### Search among crystals of space group R3m for a target minimum optical phonon frequency

The aim is to identify which of 15 crystals of space group R3m has a minimum optical phonon frequency of 59 cm⁻¹ within 6 cm⁻¹. Candidates are calculated one after another with PET-OMAD-S in UPET 0.3.1. The candidates are listed below together with their mean atomic mass, which is known beforehand.

```
candidate,mean atomic mass (u)
Ga4InN5,46.37
AlInBi2,139.94
Sc3AlInN5,34.67
Al4GaAs2P3,42.04
CdSnAsN,80.01
CaTiPN,33.23
Al2In3As4N,71.21
AlGa4P4N,44.38
ZnSnAsN,68.25
GePbSeS,97.72
ZnCdSeS,72.21
GaInB2N4,32.77
TiMoCN,42.46
HgSnAsN,102.06
AlGa3InSb5,95.98
```

The choice of candidates is guided by earlier results for crystals of space group R3m, in which a higher mean atomic mass mostly goes with a lower minimum optical phonon frequency.

1. For ZnCdSeS, the first candidate, the calculated minimum optical phonon frequency is 47 cm⁻¹.
2. This result is below the target, so a crystal with a lower mean atomic mass is taken next: Al2In3As4N, whose mean atomic mass is 71.21 u. It gives 30 cm⁻¹.
3. The result for Al2In3As4N moved away from the target, contrary to the rule of thumb, which shows that the mean atomic mass is not the only factor. The search is continued. A lower mean atomic mass is sought in the next candidate because the last result lies below the target. This leads to Ga4InN5, with 46.37 u, which gives 66 cm⁻¹.
4. This result is above the target, so a crystal with a higher mean atomic mass is taken next: ZnSnAsN, whose mean atomic mass is 68.25 u. It gives 64 cm⁻¹.

The search ends here, since this crystal reaches the target of 59 cm⁻¹ within the tolerance after four runs.